What biaxial strain in the (110) plane brings HgTe (zinc blende) to the wanted density

The task is to find the biaxial strain in the (110) plane at which HgTe (zinc blende) has a density of 7.635 g/cm³, to within 0.010 g/cm³. The density is calculated with r2SCAN-L in VASP 6.6.1. Only the settings -3, -2, -1 and 0 % are available for the runs, so the answer has to be one of these.

A first run is made at -1 %, and it gives 7.552 g/cm³. It is known that stretching a crystal usually lowers its density. Since the value so far is too low, this points the search toward -3 %, and that setting gives 7.705 g/cm³. The linear estimate from the last two runs is about -2.1 %. The closest setting we can use is -2 %, and there the result is 7.628 g/cm³. Since this value lies within the tolerance, no further run is needed.